Which of the crystals that contain ruthenium has the wanted volume per atom

The volume per atom is to be 13.70 Å³, within 0.30 Å³, for one of 12 crystals that contain ruthenium. Candidates are calculated singly with LDA, using VASP. Each candidate's mean atomic mass is already available and is listed here.

```
candidate         mean atomic mass (u)
Nb2Ru (Fmmm)                        96
NbRu3 (P-6m2)                       99
RuBi (rock salt)                   155
ZrRu (CsCl type)                    96
Al2Ru (I4/mmm)                      52
TiRu (CsCl type)                    74
TaRu (CsCl type)                   141
Be3Ru (I4/mmm)                      32
LaRuPO (P4/nmm)                     72
Li2RuN2 (P-3m1)                     29
RuAs2 (Pnnm)                        84
NbRu (P4/mmm)                       97
```

Earlier results for crystals that contain ruthenium show that those with a higher mean atomic mass mostly have a larger volume per atom. This guides the choice.

The calculation for LaRuPO, taken first, gives 16.52 Å³. The result is too high, so a crystal with a lower mean atomic mass comes next: Li2RuN2, with a mean atomic mass of 29 u. It gives 8.36 Å³. From the last two results, a straight line places the target at about 57 u in mean atomic mass. We take Al2Ru (52 u) and obtain 13.41 Å³. That is close enough to the target, so this crystal is the answer.